Using SevenNet-0 in SevenNet 0.13.0, the density is calculated for one candidate after another, in order to find which of 12 crystals of space group Amm2 that contain oxygen reaches 5.689 g/cm³ within 0.100 g/cm³. The candidates are listed below together with their known mean atomic mass.

| candidate | mean atomic mass (u) |
|---|---|
| BaCaNb2O6 | 45.9 |
| KScHf2O6 | 53.7 |
| ScBi3Se2O4 | 89.4 |
| ScCuSn2O6 | 44.2 |
| BaTiO3 | 46.6 |
| CaTiO3 | 27.2 |
| ZrHfS3O | 63.6 |
| TiWO5 | 44.5 |
| KLaHf2O6 | 63.1 |
| KYHf2O6 | 58.1 |
| KZr2AlO6 | 34.5 |
| BaZr2PbO6 | 62.3 |

Since earlier results for crystals of space group Amm2 that contain oxygen show that a higher mean atomic mass mostly accompanies a higher density, this relation serves as a guide in choosing among the candidates.

Starting with BaCaNb2O6, the calculated density is 5.495 g/cm³.

The result lies below the target. The next choice is therefore BaTiO3, whose mean atomic mass of 46.6 u is higher. Its result is 5.692 g/cm³.

As this agrees with the target value of 5.689 g/cm³ within the tolerance, this crystal is the one sought.